We screen 11 films that contain magnesium for a maximum atomic spin moment of 0.715 μB, with a tolerance of 0.100 μB. Each calculation uses PBEsol in the unnamed code and treats a single candidate. Previous calculations provide the mean nearest-neighbour distance for all candidates. The table below collects them.

```
candidate          crystal structure                     film  mean nearest-neighbour distance (Å)
Mg4NiO5(100)                    C2/m                    4.3 Å                                1.912
MgVO3(010)                      Cmcm                    5.1 Å                                1.815
Mg3Fe3Cl2F10(100)                  –  10 Å, Cl at the surface                                2.051
MgCo2(10-10)                P6_3/mmc                   12.3 Å                                2.447
GdMgGa(10-10)                  P-62m                   18.8 Å                                2.873
MgMnMo2N4(11-20)               P-3m1                    4.3 Å                                1.966
Mg5Ni2O7(110)                      –  10 Å, Ni at the surface                                2.035
MgMnGe(100)                   P4/nmm                    7.7 Å                                2.523
Mg3CuO4(110)                       –  12 Å, Cu at the surface                                2.051
MgZn2CuO4(110)                     –   8 Å, Mg at the surface                                1.928
MgFeF4(100)                     Cmmm                   10.0 Å                                1.976
```

In earlier results for films that contain magnesium, a larger mean nearest-neighbour distance usually accompanies a larger maximum atomic spin moment. Candidates are chosen with this in mind.

We start with Mg3Fe3Cl2F10(100), which gives 3.461 μB. The value lies above the target, so we move to a smaller mean nearest-neighbour distance. Mg4NiO5(100) has 1.912 Å and gives 0.834 μB. Since the value is above the target, we try MgVO3(010), with a smaller mean nearest-neighbour distance of 1.815 Å. This gives 0.716 μB. This crystal is therefore the one sought, and the search ends.